To find the strain along [1-100] under uniaxial stress at which SiGe (wurtzite) has a volume per atom of 21.74 Å³ within 0.03 Å³, runs at several settings are calculated with PBE in VASP 6.6.1. Calculations are available only at -2, -1, 0, +1 and +2 %.

The first run, at -2 %, gives 21.59 Å³. So far the value is too low. It is known that stretching a crystal usually gives it more volume, and this points to -1 % as the next setting. The calculation there gives 21.74 Å³. This meets the target of 21.74 Å³ within the tolerance, which ends the search.